## Searching crystals that contain hafnium for a wanted value of formation energy

Out of 11 crystals that contain hafnium, the aim was to find one with a formation energy of −1.628 eV/atom, allowing 0.100 eV/atom. Candidates were calculated one after another with PBEsol in VASP. Each candidate's mean nearest-neighbour distance had been calculated earlier. The values were as follows.

```
candidate      structure  mean nearest-neighbour distance (Å)
HfTi2C2N            I4mm                                 2.11
HfCo3         Cu3Au type                                 2.59
Sr3HfVO7            I4mm                                 2.11
Zr2Hf3SnO2            C2                                 2.22
Ba2SrHf2TiO9        Cmmm                                 2.16
CaHfZnIr           F-43m                                 2.88
ZrHfN2               R3m                                 2.10
HfV3O8              Pmmm                                 1.93
HfBeAg2S4          I-42m                                 2.25
HfSn2Pb3O9        P4/mmm                                 2.21
HfTi2MoN4         P4/mmm                                 2.11
```

The choice was guided by earlier results for crystals that contain hafnium: among them, a larger mean nearest-neighbour distance mostly came with a higher formation energy.

A first run was made for HfTi2C2N, giving −1.259 eV/atom. Since the last result was too high, a candidate with a smaller mean nearest-neighbour distance was taken. For ZrHfN2 (2.10 Å), −1.585 eV/atom was obtained. The value was close enough to −1.628 eV/atom, and the search stopped with this crystal.